The question is which of 11 crystals of three elements has a formation energy within 0.09 eV/atom of -1.91 eV/atom. vdW-DF-C09 calculations in SIESTA are done for one candidate at a time. The following table gives the mean nearest-neighbour distance of every candidate. These values come from earlier calculations.

| candidate | structure | mean nearest-neighbour distance (Å) |
|---|---|---|
| HfWSi | Ima2 | 2.600 |
| HfVN2 | Pmmn | 2.129 |
| GeSb2Se4 | I-4m2 | 2.826 |
| BiFeO3 | R3c | 2.030 |
| In3Ni8Bi | P-6m2 | 2.515 |
| AlBiO3 | R3c | 2.009 |
| Cu3Au3Sn2 | Pmm2 | 2.734 |
| KGaO2 | R-3m | 2.202 |
| SnPbO2 | P4/nmm | 2.293 |
| Zn2Al2S5 | P-3m1 | 2.426 |
| WMoO4 | P-6m2 | 2.037 |

The choice was guided by earlier results for crystals of three elements, in which a larger mean nearest-neighbour distance mostly comes with a higher formation energy.

SnPbO2 is calculated first. Its formation energy is -1.29 eV/atom. The result is too high, so a crystal with a smaller mean nearest-neighbour distance is chosen next: WMoO4, with 2.037 Å. It gives -2.19 eV/atom. A straight line through the last two results puts the target at a mean nearest-neighbour distance of about 2.117 Å. Of the candidates left, HfVN2 comes nearest, with 2.129 Å, and it gives -1.83 eV/atom. The result matches the target of -1.91 eV/atom, so this is the crystal sought. The search took three runs.